Among 12 crystals that contain selenium, we look for one with a density of 4.8 g/cm³, within 0.1 g/cm³. We calculate candidates one by one with PBE in the unnamed plane-wave code. For each candidate, the table gives the known mean atomic mass.

```
candidate         structure  mean atomic mass (u)
Sn4Se                 F-43m                110.76
YNbSe3     cubic perovskite                 83.75
Ag3SnSe               Pm-3m                104.26
SnPb2Se3              P-3m1                128.34
SiSe2              fluorite                 62.01
Mg7Se                 P-6m2                 31.14
Sn3SeS2              I4/mmm                 83.20
PbSe                   Cmcm                143.09
GaInPdSe2            P4/mmm                 89.78
CdHg3Se4              I-42m                128.76
CdSe4                 Pm-3m                 85.66
MgTlSe               P4/mmm                102.55
```

Earlier results on crystals that contain selenium point to a trend: where the mean atomic mass is higher, the density is mostly higher. This trend guides the choice.

We begin the search with Mg7Se and obtain 2.3 g/cm³.

Since the value lies below the target, we move to a higher mean atomic mass and take Sn3SeS2, at 83.20 u. It yields 5.3 g/cm³.

Too high. A lower mean atomic mass should help, so we try SiSe2 (62.01 u) and get 4.8 g/cm³.

The result lies within the tolerance of the target, which makes this the crystal we seek.